This section identifies which of 13 crystals that contain titanium has a formation energy of -1.67 eV/atom, within 0.10 eV/atom. The formation energy is calculated for one candidate at a time with SevenNet-l3i5 in SevenNet 0.13.0. The table below lists the mean nearest-neighbour distance of each candidate, taken from earlier calculations.

| candidate | structure | mean nearest-neighbour distance (Å) |
|---|---|---|
| Ca2TiNbO6 | P4/mmm | 2.115 |
| TiPt3 | Cu3Au type | 2.794 |
| LuScTi2O7 | C2/m | 1.898 |
| TiCo6W | P-6m2 | 2.494 |
| TiW2 | Fmmm | 2.711 |
| TiTaNbC3 | I4mm | 2.203 |
| HfTi3S7O | Amm2 | 2.263 |
| RbK2Ti3P3Br6 | P-62m | 2.670 |
| TiAgS2 | R3m | 2.535 |
| HfTiO4 | Pc | 1.946 |
| Ba3TiNb2O9 | P-3m1 | 2.224 |
| Zr6HfTiN8 | P2/m | 2.258 |
| Sr2TiSnO6 | Pmm2 | 2.111 |

In earlier work on crystals that contain titanium, crystals with a larger mean nearest-neighbour distance were mostly found to have a higher formation energy. The search uses this tendency to select candidates.

The first candidate is Sr2TiSnO6, with a formation energy of -2.66 eV/atom.

Since the result is too low, HfTi3S7O is chosen next for its larger mean nearest-neighbour distance (2.263 Å). Its calculation yields -1.43 eV/atom.

The last two results, taken on a straight line, point to a mean nearest-neighbour distance of about 2.233 Å. The closest remaining crystal, Ba3TiNb2O9 with 2.224 Å, gives -2.88 eV/atom.

A result below the target calls for a crystal with a larger mean nearest-neighbour distance. The next candidate, Zr6HfTiN8 (2.258 Å), gives -1.72 eV/atom.

This crystal thus meets the target of -1.67 eV/atom within the tolerance and ends the search after four runs.